## Identification of a crystal with a specified elastic constant C12 among crystals that contain antimony

From a set of 13 crystals that contain antimony, a crystal with an elastic constant C12 of 23.6 GPa, allowing a deviation of 3.0 GPa, is to be found. Each candidate is calculated individually in SevenNet 0.13.0 at the SevenNet-0 level. Earlier calculations provide the volume per atom for each candidate. These values are collected below.

\begin{tabular}{lrr}
\hline
candidate & structure & volume per atom (Å³) \\
\hline
LiYRhSb & F-43m & 18.5 \\
Ni3Si5Sb & P3m1 & 14.7 \\
Si2Sb2O7 & Fd-3m & 10.8 \\
Ga5SbAs4 & R3m & 24.9 \\
Sr4Sb2O & I4/mmm & 30.9 \\
Ni2BiSb & P-6m2 & 18.6 \\
AlGa2SbP2 & P3m1 & 23.2 \\
VSbO4 & I-4m2 & 13.0 \\
Mg2SiSnSb4 & I-4 & 33.6 \\
Ga2SbAs & P-4m2 & 26.7 \\
GaFeSb2O6 & R3 & 13.1 \\
AlGa2Sb3 & P3m1 & 30.2 \\
TiFeSb & half-Heusler & 17.2 \\
\hline
\end{tabular}

For crystals that contain antimony, it is known from earlier results that a larger volume per atom is mostly accompanied by a lower elastic constant C12. This trend is used to select the next candidate. The search starts with Ga5SbAs4, which gives 37.1 GPa. The last result exceeds the target. A candidate with a larger volume per atom is therefore calculated: Ga2SbAs (26.7 Å³), which yields 26.2 GPa. This is within the tolerance around the target of 23.6 GPa, so this crystal is the one sought. The search is ended after two runs.